**BeTe (zinc blende): the pressure required for a prescribed Debye temperature**

The aim was to find the pressure that brings the Debye temperature of BeTe (zinc blende) to 343.50 K, within a tolerance of 0.60 K, on the basis of PBEsol calculations carried out in VASP 6.6.1. Runs can be carried out only at 0, 2, 4 and 6 GPa, with no intermediate settings.

At 0 GPa, the initial run returns 330.64 K. With the first run placed at one end of the range of settings and its result too low, all remaining candidates lie on a single side. Among them, 4 GPa comes next, and it gives 340.12 K. According to a linear estimate from the last two runs, the target is reached at about 5.4 GPa. At 6 GPa, the closest available setting, we find 343.51 K. This value is within the tolerance, so the search ends after three runs.